The aim of this search is to find the biaxial strain in the (001) plane at which the electron mean free path at 300 K of MoSi2 (I4/mmm) reaches 42.09 nm, within 0.08 nm. Each run is an r2SCAN calculation in the unnamed plane-wave code. Only the settings -2.4, -1.2, 0 and +1.2 % can be computed.

Starting at 0 %, the calculation returns 42.56 nm.

This is above the target, and a single run does not show which way to move, so a second run is made at −1.2 %. It gives 42.08 nm. This result is within the tolerance, so the search ends here.